Which of the films that contain aluminium has the wanted electron affinity?

This example searches 9 films that contain aluminium for an electron affinity of 4.34 eV, within 0.09 eV. Using CP2K 2026.2 with PBE+D3(BJ), we calculate the candidates one by one. Before these calculations, the structures had been relaxed with another method, LDA. For each candidate, the band gap is known from earlier calculations:

```
candidate,crystal structure,film,band gap (eV)
Al3GaO6(0001),–,"9 Å, Ga at the surface",4.0
GaAlAs2(010),Cm,6.0 Å,0.9
LuAl3O6(0001),–,"9 Å, Lu at the surface",1.2
Al4C3(11-20),R-3m,8.3 Å,0.9
La2AlGaO6(11-20),R-3,10.8 Å,3.4
AlN(110),zinc blende,9.2 Å,2.8
Al2O3(0001),–,"9 Å, Al at the surface",5.0
Al3InO6(0001),–,"9 Å, In at the surface",2.0
Al3GaSbAs3(010),Cm,4.1 Å,1.7
```

Among films that contain aluminium, earlier results show a general pattern: where the band gap is larger, the electron affinity is mostly smaller. This helps guide the search.

For the first candidate, Al3InO6(0001), the electron affinity is 2.33 eV. Below the target: a smaller band gap is needed, and GaAlAs2(010), at 0.9 eV, gives 4.32 eV. This matches the target within the tolerance, so this crystal is the one we were looking for.